### LaP (rock salt): adjusting pressure to obtain a required density

At which pressure does the density of LaP (rock salt) reach 5.293 g/cm³, within 0.020 g/cm³? This is determined here through PBE+rVV10L calculations in VASP. The admissible settings are limited to 0, 2, 4 and 8 GPa.

The search begins at 0 GPa, which gives 5.157 g/cm³.

At this stage the result is too low. It is known that pressure raises the density. The search therefore moves to 2 GPa, where the value is 5.291 g/cm³.

This meets the target within the tolerance. The search concludes after two runs.